Using HSE06@PBE in GPAW 26.7.0, we look for the pressure that brings the minimum direct gap of AlGa3O6 (Cm) to 4.538 eV, allowing a tolerance of 0.020 eV. Before these calculations, the crystal structures had been relaxed with PBE. It should be kept in mind that the calculations were restricted to 0, 2.5, 5, 7.5 and 10 GPa.

We begin at 0 GPa, where the calculation yields 4.205 eV. Starting from an end setting, the search obtained a value below the target, so only settings on the opposite side remain under consideration. Of these, 5 GPa is taken next and gives 4.440 eV. A straight line through the last two runs reaches the target at about 7.1 GPa. The nearest available setting is 7.5 GPa, which gives 4.549 eV. With the result now inside the tolerance, the search ends. It required three runs in all.

All runs mentioned in this section appear in the table below, listed chronologically.

```
pressure (GPa)  minimum direct gap (eV)
0                                 4.205
5                                 4.440
7.5                               4.549
```